Target: a lattice parameter b of 6.9051 Å for Nb3WO8 (Immm), within 0.0070 Å. The setting varied is pressure, and each run uses PET-MAD-S 1.6 in UPET. Runs can be performed only at 0, 5, 10 and 20 GPa.

The search starts at 0 GPa, which gives 6.9809 Å. With the result too high and given that pressure usually shortens the lattice parameters, the search moves to 10 GPa: 6.9070 Å. The result is close enough to the target, and no further runs are needed.